For ScAl3N4 (Pm-3m), the aim is to locate the pressure at which the lattice parameter a equals 4.1785 Å within 0.0040 Å. The runs below were done with PBE in the unnamed plane-wave code. For this question the available runs cover 0, 4, 8 and 12 GPa only.

The search begins at 12 GPa, where the result is 4.1494 Å.

Given that pressure usually shortens the lattice parameters, a result that is too low calls for a move toward 4 GPa. The run there gives 4.1922 Å.

A straight line through the last two runs reaches the target at about 6.6 GPa. The nearest available setting is 8 GPa, which gives 4.1701 Å.

No available setting reaches the target of 4.1785 Å within the tolerance. It falls between the results of the neighbours 4 GPa and 8 GPa, of which 8 GPa, with 4.1701 Å, is the closer. Joining the two results with a straight line puts the target at approximately 6.5 GPa.